**Identification of a crystal with a prescribed effective electron mass among crystals of space group R-3m**

Calculations with r2SCAN+D3(BJ) in VASP 6.6.1 are performed on one candidate at a time to find which of 13 crystals of space group R-3m has an effective electron mass of 0.599 mₑ, within 0.030 mₑ.

The band gap of each candidate, known from earlier calculations, is listed in the following table.

| candidate | band gap (eV) |
|---|---|
| K2BrCl | 5.30 |
| Bi2Se3 | 0.62 |
| Cd2I3Cl | 2.38 |
| RbLaO2 | 3.86 |
| Bi2Te2Se | 0.52 |
| La2Te2S | 1.33 |
| La2SeCl2F2 | 3.07 |
| LiAuCl2 | 1.25 |
| Bi2TeSe2 | 0.99 |
| B4PN3 | 2.93 |
| Sb2TeSe2 | 0.50 |
| CdCl2 | 4.11 |
| KLaO2 | 4.24 |

Among crystals of space group R-3m, a larger band gap has been found in earlier results to go mostly with a larger effective electron mass, and the selection was guided accordingly.

1. Calculation of RbLaO2 as the first candidate yields 0.675 mₑ.
2. To lower the result, a crystal with a smaller band gap is selected: La2SeCl2F2 (3.07 eV). Its calculation yields 0.877 mₑ.
3. The rule of thumb is not borne out by La2SeCl2F2, whose result lies further from the target. Factors other than the band gap are evidently involved, and further candidates are calculated. To lower the result, a crystal with a smaller band gap is selected: La2Te2S (1.33 eV). Its calculation yields 0.581 mₑ.

The target of 0.599 mₑ is reached within the tolerance, and the search was completed after three runs with this crystal.